Search for the share of Cu replaced by Ru that gives Cu (fcc) a target density

At which share of Cu replaced by Ru does Cu (fcc) have a density of 10.848 g/cm³? A deviation of up to 0.200 g/cm³ is accepted. The search uses PBEsol calculations run in the unnamed plane-wave code. Calculations can be performed at 0, 25, 50, 75 and 100 % and at no other setting.

A first run at 25 % gives 10.101 g/cm³. The result lies below the target. The direction of change is not yet known. A second run follows at 75 %. It gives 11.688 g/cm³. The last two results define a straight line. It meets the target near 49 %. The next run is at 50 %, the nearest available setting, and gives 10.879 g/cm³. This lies within the tolerance. The search ends after three runs.